**Which of the point defects in crystals that contain tin has the desired change in volume per atom**

Among 14 point defects in crystals that contain tin, the task is to identify a crystal whose change in volume per atom equals −1.800 % within 0.100 %. Each candidate in turn is calculated with PET-OMAD-S+D3(BJ) in UPET.

The following table collects the distance to the site's neighbours of every candidate, taken from earlier calculations.

<table>
<tr><th>candidate</th><th>crystal structure</th><th>defect</th><th>mean distance to neighbours (Å)</th></tr>
<tr><td>GeSn3O8</td><td>Pmmm</td><td>Ga-doped, cell of 24 atoms</td><td>1.962</td></tr>
<tr><td>TiSnS4</td><td>P-3m1</td><td>As-doped, −1.2% biaxial strain in the (0001) plane, cell of 24 atoms</td><td>2.574</td></tr>
<tr><td>Ge5Sn3</td><td>P3m1</td><td>In-doped, cell of 32 atoms</td><td>2.565</td></tr>
<tr><td>MoSiSn</td><td>P3_212</td><td>11.1% Al</td><td>2.676</td></tr>
<tr><td>Cu2ZnSnS4</td><td>I-42m</td><td>Ga-doped, cell of 32 atoms</td><td>2.294</td></tr>
<tr><td>SiSnC2</td><td>P3m1</td><td>25% B</td><td>1.977</td></tr>
<tr><td>MgSnSeS</td><td>R3m</td><td>Al-doped, cell of 28 atoms</td><td>2.519</td></tr>
<tr><td>Ba2TiSnO6</td><td>Amm2</td><td>Zr-doped, cell of 40 atoms</td><td>2.063</td></tr>
<tr><td>SnO2</td><td>Cmmm</td><td>Sb-doped, +1% biaxial strain in the (110) plane, cell of 24 atoms</td><td>2.045</td></tr>
<tr><td>ScAuSn</td><td>half-Heusler</td><td>25% Y</td><td>2.826</td></tr>
<tr><td>ZnSnO3</td><td>R3c</td><td>Al-doped, cell of 40 atoms</td><td>1.950</td></tr>
<tr><td>ZnSnP2</td><td>I-42d</td><td>Cu-doped, cell of 32 atoms</td><td>2.232</td></tr>
<tr><td>MgGa2SnAs4</td><td>I-42m</td><td>Cd-doped, cell of 40 atoms</td><td>2.591</td></tr>
<tr><td>Cu2ZnSnSe4</td><td>I-4</td><td>Li-doped, cell of 32 atoms</td><td>2.412</td></tr>
</table>

Among point defects in crystals that contain tin, earlier results show that those with a larger distance to the site's neighbours mostly also have a larger change in volume per atom. This trend guided the choice of candidates.

The first calculation is made for Cu-doped ZnSnP2 and gives −0.990 %. As this is above the target, the next candidate is Zr-doped Ba2TiSnO6, whose distance to the site's neighbours of 2.063 Å is smaller. Its calculation yields 1.492 %. For Zr-doped Ba2TiSnO6, the value moved away from the target rather than towards it. The distance to the site's neighbours therefore does not determine the outcome on its own, and the search goes on. Since the result lies above the target, the next candidate should have a smaller distance to the site's neighbours. This is Al-doped ZnSnO3, with 1.950 Å, and its calculation gives −2.106 %. A straight line through the last two results puts the target at a distance to the site's neighbours of about 1.960 Å. Of the remaining candidates, Ga-doped GeSn3O8 comes nearest, with 1.962 Å, and it gives −2.216 %. Against the rule of thumb, Ga-doped GeSn3O8 lies further from the target than the previous candidate. Evidently the distance to the site's neighbours is not all that counts, and further candidates are considered. Since the result lies below the target, the next candidate should have a larger distance to the site's neighbours. This is Sb-doped SnO2, with 2.045 Å, and its calculation gives 0.153 %. By a linear estimate from the last two runs, the target lies at a distance to the site's neighbours of about 1.977 Å. The calculation for the nearest remaining candidate, SiSnC2 with 25% B with 1.977 Å, gives −1.869 %. This value meets the target within the tolerance, so this crystal is the one being looked for.